Target: a strain normal to the plane of -0.7 % for AlNiCu2 (P2/m), to within 0.1 %, by varying the biaxial strain in the (001) plane. Calculations were done with PET-OMat-S in UPET. We can carry out calculations at -1, -0.5, +0.5 and +1 %, and at no other settings.

We started at +0.5 %, which gives -0.4 %.

The value so far is too high. Since a crystal that is stretched in a plane usually gets thinner across it, the next run uses +1 %, which gives -0.7 %.

That is within the tolerance of the target, so the search stops here.